At which pressure does the lattice parameter c of ZrPbSeO2 (P4/mmm) reach 5.0086 Å, within 0.0300 Å? We answer this with MACE-MPA-0 calculations in MACE 0.3.16. The settings you can choose from are 0, 5, 10, 15 and 20 GPa, and nothing in between can be run.

Starting at 0 GPa, we obtain 5.5932 Å. At this point the result is too high, and pressure usually shortens the lattice parameters. The search therefore continues with 10 GPa, which yields 5.2434 Å. A straight line through the last two runs reaches the target at about 16.7 GPa. The nearest available setting is 15 GPa, which gives 5.1108 Å. The linear estimate from the last two runs is about 18.9 GPa. Of the available settings, 20 GPa is nearest. It gives 5.0235 Å. That is close enough to the target of 5.0086 Å, and we stop after four runs.

The table below lists all the runs described above, in the order in which they were made.

```
pressure (GPa)   c (Å)
0               5.5932
10              5.2434
15              5.1108
20              5.0235
```